Which of 11 crystals that contain selenium has a band gap of 1.58 eV, within 0.05 eV? We calculate the band gap one candidate at a time with HSE06+D3 in VASP. From earlier calculations, the mean nearest-neighbour distance is already known for every candidate:

```json
[
  {"candidate": "MoSe2 (R3m)", "mean nearest-neighbour distance (Å)": 2.506},
  {"candidate": "Hf2TiSe4S2 (C2/m)", "mean nearest-neighbour distance (Å)": 2.544},
  {"candidate": "ZrSn3Se8 (P2/m)", "mean nearest-neighbour distance (Å)": 2.686},
  {"candidate": "AsSe2 (C2)", "mean nearest-neighbour distance (Å)": 2.366},
  {"candidate": "Bi4P2Se3 (P-3m1)", "mean nearest-neighbour distance (Å)": 2.839},
  {"candidate": "Hf2Sn2SeS7 (P3m1)", "mean nearest-neighbour distance (Å)": 2.558},
  {"candidate": "Ga7InTe3Se5 (P3m1)", "mean nearest-neighbour distance (Å)": 2.521},
  {"candidate": "WSeS (Imm2)", "mean nearest-neighbour distance (Å)": 2.429},
  {"candidate": "Zr3SeS5 (R3)", "mean nearest-neighbour distance (Å)": 2.568},
  {"candidate": "ScSiSe3 (P-31m)", "mean nearest-neighbour distance (Å)": 2.363},
  {"candidate": "P4Se3S3 (P2_1)", "mean nearest-neighbour distance (Å)": 2.161}
]
```

In earlier results for crystals that contain selenium, the ones whose mean nearest-neighbour distance is larger mostly have a band gap that is smaller, so the mean nearest-neighbour distance is a useful guide here. We start with AsSe2, which gives a band gap of 1.91 eV. The value lies above the target, and WSeS, whose mean nearest-neighbour distance of 2.429 Å is larger, is tried next. The result is 1.56 eV. This crystal meets the requirement, which finishes the search after two runs.